## Finding a crystal with a wanted elastic constant C44 among crystals of the CsCl type

Which of 13 crystals of the CsCl type has an elastic constant C44 of 62 GPa, within 3 GPa? To find out, I calculated the elastic constant C44 of the candidates one at a time with PBE in GPAW.

For each candidate, the mean nearest-neighbour distance has been calculated previously and is given in the following table.

```
candidate  mean nearest-neighbour distance (Å)
AlRu                                    2.6047
ZrRu                                    2.8280
ZnCu                                    2.5693
MgRh                                    2.7074
SrHg                                    3.4887
YAg                                     3.1530
MnRh                                    2.6319
CdPd                                    2.8307
ScPt                                    2.8613
InPd                                    2.8592
LuAu                                    3.0625
FePd                                    2.6437
YMg                                     3.2898
```

To choose the next candidate, I relied on earlier results for crystals of the CsCl type: those with a larger mean nearest-neighbour distance mostly show a lower elastic constant C44.

1. For MnRh, the first candidate, the result was 108 GPa.
2. To bring the value down, the next crystal needed a larger mean nearest-neighbour distance. I took LuAu, with 3.0625 Å, and the result was 43 GPa.
3. A straight line through the last two results puts the target at a mean nearest-neighbour distance of about 2.9366 Å. Of the candidates left, ScPt comes nearest, at 2.8613 Å, and it gave 53 GPa.
4. The last two results, taken on a straight line, point to a mean nearest-neighbour distance of about 2.6802 Å. With 2.7074 Å, MgRh comes nearest of the remaining candidates, and its result was 72 GPa.
5. On a straight line through the two latest results, the target corresponds to a mean nearest-neighbour distance of about 2.7884 Å. Among the remaining crystals, ZrRu is closest at 2.8280 Å. It gave 64 GPa.

The search can stop here, as this crystal matches the target value, 62 GPa.